### Locating a prescribed volume per atom within crystals of space group R-3m

Among 13 crystals of space group R-3m, the search looks for a volume per atom of 35.824 Å³, allowing 1.000 Å³. Each candidate is calculated separately with SCAN in VASP.

The mean atomic mass of every candidate is already known and is listed below.

```
candidate	mean atomic mass (u)
Ti5C2N3	30.5
GaAlN2	31.2
InPb	161.0
Bi	209.0
ScGaN2	35.7
RbBiO2	81.6
B6O	11.6
RbBiSe2	113.1
LiLaO2	44.5
Al2Ni5Pt	67.8
SnPbTe2	145.3
Ag5Ge2	97.8
Sn2TeS	99.3
```

Previous results on crystals of space group R-3m indicate that the volume per atom is mostly larger when the mean atomic mass is higher. This trend directs the search. The first candidate is InPb. Its volume per atom comes out as 28.784 Å³. The value is too low. The candidate Bi has a higher mean atomic mass, 209.0 u, and its result is 35.236 Å³. This crystal is the one sought, and the search stops after two runs.